This section seeks, among 10 crystals of space group R3m that contain nitrogen, one whose density is 3.243 g/cm³ within 0.200 g/cm³. Each candidate is calculated in turn with AM05 in VASP. The mean atomic mass is already known for every candidate and is listed below.

```
candidate  mean atomic mass (u)
ZrMoCN                    53.30
TaVCN                     64.48
TiMoCN                    42.46
TiNbCN                    41.70
TiWCN                     64.43
B2SbN                     39.35
B2PN                      16.65
HfSi2N4                   41.53
TaRuCN                    77.01
HfMoCN                    75.11
```

The choice of the next candidate draws on earlier results for crystals of space group R3m that contain nitrogen: there, a higher mean atomic mass mostly accompanies a higher density. The first candidate is HfMoCN, with a density of 11.553 g/cm³. Next comes B2PN, chosen for its lower mean atomic mass of 16.65 u because the last result was too high, and it yields 3.182 g/cm³. This crystal is therefore the one that was sought.